This study seeks the pressure that brings the density of RuC3Br2O3 (C2/m) to 4.16 g/cm³, within 0.05 g/cm³, by means of HSE06+D3 calculations with VASP 6.6.1. Runs could be performed exclusively at 0, 2, 4 and 8 GPa, and no intermediate settings were considered.

At 0 GPa, the first result is 3.13 g/cm³. The value obtained so far is too low. Since pressure raises the density, the next run used 4 GPa, which gave 3.82 g/cm³. The result approached the target without attaining it, and the next setting, 8 GPa, lies further on. It returns 4.17 g/cm³. The result agrees with the target of 4.16 g/cm³ within the tolerance, which concludes the search.